# Choice of biaxial strain in the (001) plane for a set density of ScBN2 (Cm)

This entry seeks the biaxial strain in the (001) plane at which ScBN2 (Cm) has a density of 3.564 g/cm³. A deviation of 0.007 g/cm³ is accepted. The runs use CHGNet 0.3.0 in the chgnet package. The permitted settings are -2, -1, 0, +1 and +2 %. Runs at other settings are not possible.

The search starts at +1 %. The value there is 3.526 g/cm³.

The result up to now is too low. The relevant fact is that stretching a crystal usually lowers its density. This points toward 0 %. At 0 % the value is 3.565 g/cm³. The result matches the target of 3.564 g/cm³ within the tolerance. The search stops after two runs.